Selection among crystals of four elements by volume per atom

Here the aim was a volume per atom of 14.42 Å³, within 0.70 Å³, among 12 crystals of four elements. Each candidate was calculated in turn at the PBE level in VASP. The table below lists the known mean atomic mass of each candidate.

```json
[
  {"candidate": "MgCuPCl", "structure": "Pmm2", "mean atomic mass (u)": 39},
  {"candidate": "SbAsTe2S", "structure": "C2/m", "mean atomic mass (u)": 97},
  {"candidate": "Dy8AlGa2Co", "structure": "Cmc2_1", "mean atomic mass (u)": 127},
  {"candidate": "MgZnCdO3", "structure": "Cm", "mean atomic mass (u)": 42},
  {"candidate": "Sm3Mn4Co7B4", "structure": "Cmmm", "mean atomic mass (u)": 63},
  {"candidate": "TiTa2Nb2N5", "structure": "R3m", "mean atomic mass (u)": 67},
  {"candidate": "La2HfS2N2", "structure": "P-6m2", "mean atomic mass (u)": 78},
  {"candidate": "Mg2ZnCdO4", "structure": "R3m", "mean atomic mass (u)": 36},
  {"candidate": "La2MnAl2Rh", "structure": "P2_1/m", "mean atomic mass (u)": 82},
  {"candidate": "V2Mo3SiGe2", "structure": "Ibam", "mean atomic mass (u)": 70},
  {"candidate": "TaNbMn2Ru4", "structure": "R-3m", "mean atomic mass (u)": 99},
  {"candidate": "In6Sb2P3N", "structure": "P3m1", "mean atomic mass (u)": 87}
]
```

Among crystals of four elements, a higher mean atomic mass has mostly gone with a larger volume per atom in earlier results. The search was guided by this relation.

1. Starting with TiTa2Nb2N5, we obtain a volume per atom of 10.57 Å³.
2. With the value below the target, we turned to In6Sb2P3N, whose mean atomic mass is higher at 87 u, giving 27.67 Å³.
3. From the last two results, a straight line meets the target at a mean atomic mass of roughly 72 u. Among those left, V2Mo3SiGe2 is nearest with 70 u, and its result is 14.48 Å³.

Since its value matches the target of 14.42 Å³ within the tolerance, this crystal is the one that was looked for.